Calculations with LDA in CP2K were made, one candidate at a time, to find which of 9 crystals of two elements had an effective hole mass of 0.9 mₑ within 0.1 mₑ. Relaxation of the structures had been done with r2SCAN+D3(BJ), ahead of the calculations listed here.

For each candidate the band gap was known from earlier calculations, as listed in the following table.

\begin{tabular}{lrr}
\hline
candidate & structure & band gap (eV) \\
\hline
GaSe & P6\_3mc & 0.7 \\
Bi2Te3 & R-3m & 0.3 \\
HgBr & I4/mmm & 1.7 \\
GaSe & P6\_3/mmc & 0.7 \\
GaTe & C2/m & 0.9 \\
SiBr4 & P2\_1/c & 3.8 \\
AsS & P2\_1/c & 1.5 \\
PbI2 & CdI2 type & 2.0 \\
Sb2O3 & Fd-3m & 3.1 \\
\hline
\end{tabular}

The choice was guided by earlier results for crystals of two elements, in which a larger band gap mostly went with a larger effective hole mass.

For HgBr, the first candidate, the effective hole mass came out as 0.6 mₑ. Since the value fell short of the target, Sb2O3, with its larger band gap of 3.1 eV, was taken next, giving 1.8 mₑ. From the last two results, a linear estimate placed the target near a band gap of 2.0 eV. The candidate closest to this, PbI2 with 2.0 eV, gave 0.9 mₑ. This one fell within the tolerance and was taken as the result of the search for 0.9 mₑ.